I searched 10 crystals of four elements for an effective electron mass of 0.098 mₑ within 0.020 mₑ. The effective electron mass of each candidate was computed individually with PBEsol in VASP 6.6.1.

The table below lists the band gap of each candidate, taken from earlier calculations.

```
candidate    structure  band gap (eV)
Rb2SnPbI6       P4/mmm          0.559
Cd6Te2SeS3          Cm          0.509
Ba2PbAs2O8          P1          3.459
SrHfAl2O6         Imm2          4.010
ScAl2GaP4           Pm          1.410
Sr2HfPbO6         I4/m          2.418
Hf2SiSnO8         Cmm2          2.869
AuBiTe2O8           P2          0.932
AlGa2SbP2           Cm          0.726
Mg4Cd4Se3S5        R3m          1.049
```

Among crystals of four elements, a larger band gap has mostly gone with a larger effective electron mass in earlier results. This guided the choice of candidates. I began with AuBiTe2O8, which gave 0.707 mₑ. This is too high, so I turned to a crystal with a smaller band gap: Cd6Te2SeS3, whose band gap is 0.509 eV. It gave 0.075 mₑ. I estimated the required band gap at about 0.524 eV with a straight line through the last two points. Rb2SnPbI6, at 0.559 eV, was the closest match left and gave 0.106 mₑ. That places the crystal within the tolerance, and the search among the candidates ended there.